Adjustment of strain along [100] under uniaxial stress for a prescribed volume per atom of Ga2PN (P-4m2)

The strain along [100] under uniaxial stress at which the volume per atom of Ga2PN (P-4m2) comes to 15.281 Å³, within 0.010 Å³, is sought. Calculations were performed with SCAN in VASP 6.6.1. No settings other than -3.6, -2.4, -1.2 and 0 % were considered in the calculations.

The value obtained in the first run, at -3.6 %, is 15.185 Å³. The next run used -2.4 %, which gave 15.280 Å³. This setting was chosen on the side indicated by physics, since stretching a crystal usually gives it more volume and the preceding value was too low. This value lies within the tolerance, so the search was concluded after two runs.